Screening of crystals that contain vanadium for formation energy

The search seeks, among 12 crystals that contain vanadium, one with a formation energy of −2.24 eV/atom to within 0.10 eV/atom, calculating each candidate in turn with PBEsol in SIESTA.

Each candidate's mean atomic mass, known in advance, is given below.

```
candidate             mean atomic mass (u)
V2TlS2 (I4/mmm)                       74.1
TaV3C4 (Pm-3m)                        47.7
VRuSi (half-Heusler)                  60.0
NbVO4 (I4_1md)                        34.6
VCrO3 (R3c)                           30.2
LuVHg (I4mm)                         142.2
Nb2V2CN3 (Cmmm)                       42.7
Ti5V3Si8 (Cmmm)                       38.6
VOF (R-3)                             28.6
Ca2VSnO6 (P4/mmm)                     34.6
VSbC2 (P6_3mc)                        49.2
VCr2MoN4 (Pmm2)                       38.4
```

In earlier results for crystals that contain vanadium, those with a higher mean atomic mass mostly showed a higher formation energy. Candidates are chosen with this in mind.

VRuSi is taken first and gives −0.22 eV/atom.

The value is too high. VOF is calculated next, because its mean atomic mass of 28.6 u is lower. The result is −2.58 eV/atom.

Too low, so the search turns to a higher mean atomic mass, choosing VCr2MoN4 (38.4 u), which gives −1.06 eV/atom.

A straight line through the last two results puts the target at a mean atomic mass of about 30.8 u. Of those left, VCrO3 comes nearest (30.2 u) and gives −2.31 eV/atom.

It is thus the crystal sought, found after four runs.